Search over biaxial strain in its plane for a target maximum zone-centre phonon frequency without LO shift of TlI (single layer)

Runs with rev-vdW-DF2 in VASP were carried out on TlI (single layer) to find the biaxial strain in its plane that gives a maximum zone-centre phonon frequency without LO shift of 88.37 cm⁻¹, within 0.50 cm⁻¹. The runs are limited to 0, +1.5, +3 and +6 %, and no other settings can be calculated.

A first run was made at +6 %, giving 96.11 cm⁻¹.

Since the first run, at an extreme setting, gave a value that was too high, the settings on one side only are left. The next run is made with +3 %, giving 91.00 cm⁻¹.

A straight line through the last two runs reaches the target at about +1.5 %. The nearest available setting, +1.5 %, was run next and gave 88.17 cm⁻¹.

This agrees with the target of 88.37 cm⁻¹ within the tolerance. The search is therefore completed, after three runs.